Among 11 crystals that contain tellurium, we look for an effective hole mass of 0.21 mₑ, within 0.03 mₑ, by computing one candidate at a time with PBE+D3(BJ) in CP2K 2026.2.

Earlier calculations give the following values of band gap for the candidates.

```
candidate     structure  band gap (eV)
Zn3Te2Se           P3m1           0.59
Cd6Te4SeS            P3           0.39
AlPTe2S2             C2           0.39
MgTe        zinc blende           2.25
GaIn3TeSe3         P3m1           0.32
Ga2TeSe           P-3m1           0.46
Ga5InTe6             Cm           0.68
K3TeF             Pm-3m           2.52
BaCaMgTeO6        F-43m           1.72
Cd2TeSe           P-4m2           0.48
BiSbTe2S            R3m           0.34
```

For crystals that contain tellurium, a larger band gap mostly goes with a larger effective hole mass in earlier results. We use this trend to choose the next candidate.

Our first calculation, for Ga2TeSe, gives 0.17 mₑ.

The result lies below the target, which points to Zn3Te2Se with its larger band gap of 0.59 eV. It yields 0.21 mₑ.

The crystal thus meets the target of 0.21 mₑ, and no further candidate is needed.